This search concerns LaCrO3 (R-3c): which biaxial strain in the (10-10) plane gives a strain normal to the plane of 1.531 %, within 0.300 %? Each run is a PBEsol calculation in VASP 6.6.1. The settings available for the runs are -3, -1.5, +1.5 and +3 %, and no others.

First setting: +3 %. Result: −3.480 %. The value so far is too low. Since a crystal that is stretched in a plane usually gets thinner across it, we move to +1.5 %, which gives −2.275 %. Following a straight line through the two latest results, the target should lie near −3.2 %. The run at −3 %, the nearest setting, gives 2.705 %. A linear estimate based on the last two runs gives −1.9 %. Next is −1.5 %, the closest available setting, with a result of 1.345 %. That result is close enough to the target of 1.531 %, and we stop after four runs.